**Finding the biaxial strain in the (111) plane at which Al2Cu (antifluorite) has a desired volume per atom**

Calculations with EAM in LAMMPS were used to locate the biaxial strain in the (111) plane at which the volume per atom of Al2Cu (antifluorite) came to 15.17 Å³, within 0.01 Å³. Only the settings -0.5, 0, +0.5 and +1 % were available for the calculations.

We started at +1 % and obtained 15.32 Å³. The value obtained so far was too high. Since stretching a crystal usually gives it more volume, the search moved to 0 %, which gave 15.17 Å³. With this value within the tolerance, the search ended.